The task is to find the pressure at which Co2RuSi6 (P-3m1) has a mean nearest-neighbour distance of 2.30 Å. A deviation of 0.01 Å is allowed. Each run is a calculation with PET-OMat-S, done in UPET. The allowed settings are 0, 5, 10 and 20 GPa. We cannot run a calculation at any other setting.

First, a run at 0 GPa. This gives 2.32 Å.

We have a value that is too high. It is known that pressure usually brings the atoms closer together. This points to 10 GPa as the next setting. That run gives 2.28 Å.

The last two runs define a straight line. On it, the target lies at roughly 5.0 GPa. The closest setting we can use is 5 GPa, which gives 2.30 Å.

The result lies within the tolerance. We are done after three runs.

The next table sums up every run described above. The order is the order of the runs.

| pressure (GPa) | mean nearest-neighbour distance (Å) |
|---|---|
| 0 | 2.32 |
| 10 | 2.28 |
| 5 | 2.30 |